Among 12 films that contain hafnium, one is sought whose density of states near the Fermi level is 0.262 states/eV per atom within 0.050 states/eV per atom. Calculations with PBE in SIESTA 5.4.2 are run on one candidate after another.

From earlier calculations, we already know the mean nearest-neighbour distance of every candidate. The table lists them.

| candidate | crystal structure | film | mean nearest-neighbour distance (Å) |
|---|---|---|---|
| HfTiN(100) | Cmmm | 7.0 Å | 2.125 |
| HfCo2Si2(100) | I4/mmm | 3.7 Å | 2.335 |
| Zr3Hf(0001) | P6_3/mmc | 10.2 Å | 3.048 |
| Hf2TiCN2(10-10) | P-3m1 | 5.5 Å | 2.039 |
| HfTi3N4(010) | C2/m | 7.7 Å | 2.045 |
| ZrHfN2(110) | P4/mmm | 6.9 Å | 2.225 |
| HfTiN2(010) | Pmmn | 4.4 Å | 2.148 |
| Hf2Cu(001) | I4/mmm | 5.6 Å | 2.747 |
| HfCoNiSi2(100) | I-4m2 | 5.5 Å | 2.342 |
| HfCoSi(110) | – | 8 Å, Co at the surface | 2.385 |
| HfN(001) | rock salt | 6.8 Å | 2.214 |
| Hf2Fe3Co5(110) | – | 10 Å, Hf at the surface | 2.436 |

Earlier results for films that contain hafnium show that those with a larger mean nearest-neighbour distance mostly have a higher density of states near the Fermi level. We use this to choose the next candidate.

We start with ZrHfN2(110) and get 0.327 states/eV per atom. Since the result is too high, we turn to HfN(001), which has a smaller mean nearest-neighbour distance (2.214 Å). It gives 0.277 states/eV per atom. Found it after two runs. The search ends.